Which of 12 films with (001) faces that contain nitrogen attains an ionisation energy of 3.7 eV, within a tolerance of 0.1 eV? Candidates are calculated in turn, at the PBEsol level in GPAW 26.7.0.

Earlier calculations give the band gap of each candidate, as listed in the table below.

| candidate | crystal structure | film | band gap (eV) |
|---|---|---|---|
| AlN(001) | rock salt | 8.1 Å | 3.3 |
| ScAlN2(001) | I4_1/amd | 4.2 Å | 1.1 |
| Sc2InN3(001) | Immm | 14.4 Å | 0.3 |
| Ta3N5(001) | – | 10 Å, Ta at the surface | 1.2 |
| AlNO4(001) | P2_1 | 7.9 Å | 1.8 |
| LiMgN(001) | Pnma | 7.5 Å | 0.2 |
| YWN3(001) | C2/c | 8.7 Å | 1.6 |
| SiGeN2O(001) | P2_1 | 4.8 Å | 2.5 |
| Si2GeN4(001) | P2_1/m | 13.6 Å | 3.2 |
| ScInN2(001) | I4_1/amd | 9.1 Å | 0.2 |
| CsCNO(001) | Pnma | 11.2 Å | 4.5 |
| TaSeN(001) | P2_1/c | 11.2 Å | 0.2 |

In earlier results for films with (001) faces that contain nitrogen, the band gaps and ionisation energies have mostly risen together, a larger band gap usually meaning a higher ionisation energy. The selection follows this pattern. First in line is Ta3N5(001), with a calculated ionisation energy of 4.8 eV. Being too high, the result points towards a smaller band gap. The choice falls on LiMgN(001) (0.2 eV), which gives 2.8 eV. Of the candidates not yet calculated, Sc2InN3(001), with a band gap of 0.3 eV, lies nearest to the linear estimate of 0.7 eV. It gives 3.7 eV. This is the crystal that was looked for, and no further candidates need be examined.